# Minimum direct gap of H2C5S2N2 (P2_1/c) as a function of pressure

The question is at which pressure the minimum direct gap of H2C5S2N2 (P2_1/c) comes to 2.327 eV to within 0.020 eV. It is answered by calculations with HSE06+D3 in VASP 6.6.1. The available settings are limited to 0, 2, 4 and 6 GPa, and each run uses one of these.

An initial run at 0 GPa returns 2.506 eV. The first run used an end setting of the range and its result was too high, so only settings on one side remain. The next is 4 GPa, which gives 2.177 eV. A straight line through the last two runs reaches the target at about 2.2 GPa. The nearest available setting is 2 GPa, which gives 2.318 eV. That lies within the tolerance, and no further runs are needed.